We look for a crystal among 12 lanthanum-doped crystals whose substitution energy is -1.1 eV, to within 0.1 eV. Each candidate is calculated in turn with PBEsol, using VASP. The following table lists the change in volume per atom of each candidate, taken from earlier calculations.

\begin{tabular}{lrrr}
\hline
candidate & crystal structure & defect & change in volume (\%) \\
\hline
Sr2ZrHfO6 & I4/m & La-doped, cell of 30 atoms & 0.0 \\
TiNiSn & half-Heusler & La-doped, cell of 24 atoms & 4.8 \\
BaPtSi3 & I4mm & La-doped, cell of 25 atoms & -1.4 \\
BaMg2 & P6\_3/mmc & La-doped, cell of 36 atoms & -1.5 \\
YTaBe2Si2 & P-3m1 & La-doped, cell of 24 atoms & 2.3 \\
Lu2Al8Co & P4/mmm & La-doped, cell of 33 atoms & 1.6 \\
YOs2 & P6\_3/mmc & La-doped, cell of 36 atoms & 0.6 \\
GdBi2IO4 & P4/mmm & La-doped, cell of 32 atoms & 1.1 \\
YRu2Si2 & I4/mmm & La-doped, cell of 25 atoms & 1.3 \\
Ba2ZrTiO6 & Fm-3m & La-doped, cell of 40 atoms & -0.6 \\
YB2C2 & P4/mbm & La-doped, cell of 40 atoms & 1.9 \\
YScGaAu & P-43m & La-doped, cell of 32 atoms & 1.1 \\
\hline
\end{tabular}

Earlier results for lanthanum-doped crystals show that those with a larger change in volume per atom mostly have a higher substitution energy. This guides the choice of the next candidate.

1. We start with La-doped YOs2, which gives 1.0 eV.
2. This is too high, so a crystal with a smaller change in volume per atom is next: La-doped BaPtSi3, whose change in volume per atom is -1.4 %. It gives -1.1 eV.

Since this is within the tolerance of the target, no further crystals need to be examined.